Matching a wanted maximum zone-centre phonon frequency without LO shift among crystals of space group Fd-3m

Which of 14 crystals of space group Fd-3m has a maximum zone-centre phonon frequency without LO shift of 402.7 cm⁻¹, within 30.0 cm⁻¹? To answer this, the candidates are calculated one at a time with PET-OMat-S in UPET. Earlier calculations give the mean nearest-neighbour distance for every candidate. They are listed below.

| candidate | mean nearest-neighbour distance (Å) |
|---|---|
| CdCu | 2.776 |
| PtS2 | 2.402 |
| Sc2Si2O7 | 1.861 |
| NaIn | 3.243 |
| La2Ti2O7 | 2.077 |
| Gd2Ti2O7 | 2.046 |
| LiGa | 2.697 |
| Al2Si2O7 | 1.817 |
| LiZn | 2.666 |
| LiAl | 2.745 |
| NaTl | 3.315 |
| NaSb | 3.322 |
| MgZn | 2.861 |
| LiIn | 2.986 |

For crystals of space group Fd-3m, a larger mean nearest-neighbour distance mostly goes with a lower maximum zone-centre phonon frequency without LO shift. The search uses this as a guide. First, Sc2Si2O7 is calculated. The result is 839.8 cm⁻¹. This is too high. So the next candidate should have a larger mean nearest-neighbour distance. It is LiGa, with a mean nearest-neighbour distance of 2.697 Å. It gives 347.8 cm⁻¹. On a straight line through the last two points, the target lies at a mean nearest-neighbour distance of about 2.604 Å. LiZn, with 2.666 Å, is nearest among those left. Its result is 391.0 cm⁻¹. The value is close enough to 402.7 cm⁻¹. This crystal is therefore the answer.